## Screening crystals that contain nickel for a wanted volume per atom

We are looking for a crystal among 14 crystals that contain nickel with a volume per atom of 13.30 Å³, give or take 0.20 Å³. Each candidate is calculated in turn with PBEsol in Quantum ESPRESSO. The table below gives the mean atomic mass of each candidate, which is known beforehand.

| candidate | mean atomic mass (u) |
|---|---|
| Co2Ni2GePb (P3m1) | 86 |
| HfAlNi2 (Heusler) | 81 |
| MnCoNi2 (P3m1) | 58 |
| MnCoNi2 (F-43m) | 58 |
| Sr2NiReO6 (I4/m) | 52 |
| NiCu2Sn (Pm) | 76 |
| Nb2VNi (Ama2) | 74 |
| MnFe2Ni9 (P4/mmm) | 58 |
| CoNi2 (P-3m1) | 59 |
| NiPtRh2 (P3m1) | 115 |
| Nb4NiSi (P4/mcc) | 76 |
| MgNi4Ge (P-6m2) | 55 |
| FeCoNi2 (P4/mmm) | 58 |
| Ni2Pt (P-3m1) | 104 |

Among crystals that contain nickel, a higher mean atomic mass has mostly gone together with a larger volume per atom in earlier results, which helps guide the choice here. We start with HfAlNi2, which gives 13.64 Å³. That is too high. The next candidate, NiCu2Sn, has a lower mean atomic mass (76 u) and gives 13.26 Å³. The result falls inside the tolerance, so this crystal is the one we were after.